The question for MgGeO3 (R-3) is which pressure gives a Poisson's ratio of 0.2836 within 0.0009. Runs with PET-OMAD-S in UPET 0.3.1 settle it. The available runs cover 0, 4, 8 and 12 GPa and no other settings.

The first run, at 12 GPa, gives 0.2880.

Run one was made at the edge of the available settings. Its value was too high, which leaves settings on one side only. Setting 8 GPa comes next and gives 0.2832.

That meets the target of 0.2836 within the tolerance. The search ends after two runs.